At what strain along [0001] under uniaxial stress does the maximum zone-centre phonon frequency without LO shift of InP (wurtzite) reach 322.1 cm⁻¹, to within 0.7 cm⁻¹? We answer this with calculations using r2SCAN in the unnamed code. Only the settings -1, 0, +1 and +2 % are open to calculation, and no values in between can be tried.

The first run, at -1 %, gives 336.8 cm⁻¹. An extreme setting was used first, and it produced a value above what we want. The search can only go one way from there. The next run, with 0 %, gives 332.2 cm⁻¹. The last two points, joined by a straight line, reach the target at about +2.2 %. At +2 %, the nearest setting, the result is 322.3 cm⁻¹. This result lies within the tolerance, which completes the search.